Selection from films that contain strontium by electron affinity

Which of 11 films that contain strontium has an electron affinity of 2.582 eV, within 0.090 eV? Candidates are calculated one after another with HSE06@PBE in GPAW. Relaxation of the crystal structures had been carried out with r2SCAN in advance.

From previous calculations, the band gap is available for each candidate. These values are given below.

```json
[
  {"candidate": "Sr2MgWO6(100)", "crystal structure": "I4/m", "film": "5.5 Å", "band gap (eV)": 4.612},
  {"candidate": "SrCaZn4P4(010)", "crystal structure": "C2/m", "film": "6.0 Å", "band gap (eV)": 1.547},
  {"candidate": "SrSO3(010)", "crystal structure": "P2_1/m", "film": "10.5 Å", "band gap (eV)": 5.419},
  {"candidate": "SrBi2O6(11-20)", "crystal structure": "P-31m", "film": "5.6 Å", "band gap (eV)": 2.468},
  {"candidate": "SrZn2N2(11-20)", "crystal structure": "P-3m1", "film": "3.6 Å", "band gap (eV)": 1.387},
  {"candidate": "SrMgSe2(110)", "crystal structure": "P4/mmm", "film": "8.9 Å", "band gap (eV)": 1.804},
  {"candidate": "BaSrF4(100)", "crystal structure": "P4/nmm", "film": "8.4 Å", "band gap (eV)": 7.432},
  {"candidate": "Sr2PdO3(001)", "crystal structure": "Immm", "film": "6.4 Å", "band gap (eV)": 2.038},
  {"candidate": "SrH2(001)", "crystal structure": "Pnma", "film": "10.8 Å", "band gap (eV)": 4.026},
  {"candidate": "SrC2(110)", "crystal structure": "I4/mmm", "film": "14.6 Å", "band gap (eV)": 2.932},
  {"candidate": "Sr3P4(010)", "crystal structure": "Fdd2", "film": "4.3 Å", "band gap (eV)": 2.031}
]
```

Among films that contain strontium, a larger band gap has mostly been found together with a smaller electron affinity in earlier calculations, and the search is guided accordingly.

For SrMgSe2(110), the first candidate, the electron affinity comes out as 3.294 eV. Too high. A larger band gap is chosen next, that of SrC2(110) (2.932 eV), which yields 2.595 eV. The search among the crystals ends here, since this one fulfils the condition.